**Crystals of two elements: locating a crystal with a chosen minimum direct gap**

Target: a minimum direct gap of 6.09 eV, within 0.30 eV. Candidates: 10 crystals of two elements. Method: G0W0@PBE in VASP, one candidate per run. All geometries had been optimized with PBEsol before this work.

The table lists the mean atomic mass of each candidate, which is already known.

| candidate | structure | mean atomic mass (u) |
|---|---|---|
| Li3As | P6/mmm | 23.9 |
| PbF2 | fluorite | 81.7 |
| KI | rock salt | 83.0 |
| CO2 | P4_12_12 | 14.7 |
| Al2O3 | C2/c | 20.4 |
| CdF2 | fluorite | 50.1 |
| SrTe2 | I4/mcm | 114.3 |
| BaS | rock salt | 84.7 |
| BeF2 | P6_222 | 15.7 |
| Mg3P2 | Pn-3m | 27.0 |

The choice follows a trend from earlier results for crystals of two elements: where the mean atomic mass is higher, the minimum direct gap is mostly smaller.

First, SrTe2: the minimum direct gap is 2.18 eV.

Since the value is too low, we try PbF2. Its mean atomic mass of 81.7 u is lower. The result is 6.56 eV.

A straight line through the last two results puts the target at a mean atomic mass of about 85.2 u. Of the remaining candidates, BaS comes nearest, at 84.7 u. It gives 3.53 eV.

Since this is too low, a crystal with a lower mean atomic mass is taken next: KI, with a mean atomic mass of 83.0 u, which gives 6.27 eV.

This is the crystal sought. In total, four runs were made.